One of 8 crystals of three elements is wanted whose transverse speed of sound is 2.48 km/s within 0.07 km/s. The transverse speed of sound comes from LDA runs in VASP, one crystal per run.

Earlier calculations give the following volumes per atom for the candidates.

```json
[
  {"candidate": "ScTaO4 (I-4m2)", "volume per atom (Å³)": 12.828},
  {"candidate": "ZnGeN2 (R-3m)", "volume per atom (Å³)": 9.272},
  {"candidate": "TaSbO5 (Pm)", "volume per atom (Å³)": 13.534},
  {"candidate": "CrAl2Fe (P4/mmm)", "volume per atom (Å³)": 12.095},
  {"candidate": "LiAlGe (half-Heusler)", "volume per atom (Å³)": 17.293},
  {"candidate": "Ti2VB6 (R-3m)", "volume per atom (Å³)": 7.966},
  {"candidate": "Pb4TeSe3 (Pm-3m)", "volume per atom (Å³)": 28.933},
  {"candidate": "ZnBeSe2 (P-4m2)", "volume per atom (Å³)": 19.019}
]
```

The volume per atom serves as a guide here, since earlier results for crystals of three elements show that a larger volume per atom mostly comes with a lower transverse speed of sound.

Ti2VB6 comes first and gives 7.41 km/s.

The result is above the target. We move to a larger volume per atom and take Pb4TeSe3 (28.933 Å³), which gives 1.90 km/s.

Too low, so next comes a crystal with a smaller volume per atom: ZnBeSe2, at 19.019 Å³. It gives 2.83 km/s.

Outcome after three runs: no hit. The expected range for the volume per atom is 19.019 Å³ to 28.933 Å³, and no candidate left untried lies in it. The value for ZnBeSe2 came closest, at 2.83 km/s.